Searching among crystals of four elements for a target band gap

This section identifies a crystal among 10 crystals of four elements whose band gap equals 0.594 eV within 0.100 eV. Each candidate is calculated in turn with WC in GPAW 26.7.0. The geometries stem from an earlier relaxation at the HSE06 level.

The table below lists the mean atomic mass, which we know in advance for all candidates.

```
candidate	mean atomic mass (u)
In2Ag2TeSe3 (C2)	101.2
ZnSiAsP (I2_12_12_1)	49.8
Mg4ZnHgAs4 (P3m1)	66.3
Ba2AlGa3O8 (P3)	45.6
Pb8TeSe3S4 (Pm)	134.4
Cd4TeSeS2 (Cm)	90.0
MgAg2GeTe4 (I-42m)	102.9
Rb2K2Br2O (I4/mmm)	60.7
ZnIn2SnP4 (I-42m)	67.2
Hf2SiGeO8 (I-4m2)	48.8
```

The choice of candidates follows a trend seen in earlier results for crystals of four elements. In these, a higher mean atomic mass usually comes with a smaller band gap.

Our first calculation, for Ba2AlGa3O8, gives 3.343 eV.

The result lies above the target, which points to Cd4TeSeS2 with its higher mean atomic mass of 90.0 u. It yields 0.293 eV.

The result lies below the target, which points to ZnIn2SnP4 with its lower mean atomic mass of 67.2 u. It yields 0.573 eV.

This makes it the crystal sought, and the search stops here.